**Searching among films that contain nitrogen for a particular ionisation energy**

I had 9 films that contain nitrogen and wanted one with an ionisation energy of 3.75 eV, give or take 0.08 eV. Using PBE in VASP 6.6.1, I calculated the ionisation energy for one candidate after another. Earlier calculations already give the mean nearest-neighbour distance of each candidate, and I have collected them in the table below.

```
candidate       crystal structure    film  mean nearest-neighbour distance (Å)
AlCuNCl(11-20)               P3m1   6.5 Å                               1.9576
MgZrN2(10-10)                R-3m   3.7 Å                               2.0204
Sc5GaN6(100)                 C2/m  13.5 Å                               2.1892
In2PN(11-20)                 P3m1   9.7 Å                               2.2483
YScInN3(010)                 Imm2   4.7 Å                               2.2588
Si2CN4(100)                  Aea2   8.3 Å                               1.4818
AlB2N3(100)                 I-4m2   5.4 Å                               1.5050
GaInN2(11-20)                P3m1   6.8 Å                               1.9614
Sc2GaN3(10-10)              P-3m1  10.9 Å                               2.0665
```

Earlier results offer a useful hint for films that contain nitrogen. Those with a larger mean nearest-neighbour distance mostly have a lower ionisation energy, so I chose with that in mind.

I began with Sc5GaN6(100) and got 3.50 eV. That is too low, so next comes a crystal with a smaller mean nearest-neighbour distance: MgZrN2(10-10), with 2.0204 Å. It gives 3.76 eV. This is the crystal I was looking for, and the search ends after two runs.